My aim was a crystal with a maximum zone-centre phonon frequency without LO shift of 1065 cm⁻¹, within 30 cm⁻¹, chosen from 9 crystals that contain germanium. I calculated each candidate's maximum zone-centre phonon frequency without LO shift in turn with r2SCAN in the unnamed plane-wave code.

Earlier calculations already give the mean nearest-neighbour distance of each candidate, and I have collected them in the table below.

```
candidate	structure	mean nearest-neighbour distance (Å)
MgCdGe2P4	I-4	2.388
Ge5Sn3	R3m	2.555
Cd2GeSnAs4	I-4	2.521
Ga2SiGeO7	Cm	1.710
TiCo2Ge	Heusler	2.513
GeF3	Fm-3m	1.857
Ge3Sn3N8	P-6	1.894
SiGe3O8	Pmmm	1.842
Si3Ge	P2_1/m	2.366
```

Earlier results for crystals that contain germanium show that those with a larger mean nearest-neighbour distance mostly have a lower maximum zone-centre phonon frequency without LO shift, and I used this to guide my choice. The search opens with Ge5Sn3, whose maximum zone-centre phonon frequency without LO shift turns out to be 269 cm⁻¹. The value is too low, so the next candidate has a smaller mean nearest-neighbour distance: Ga2SiGeO7, at 1.710 Å, giving 1062 cm⁻¹. So this is the crystal the search was meant to find.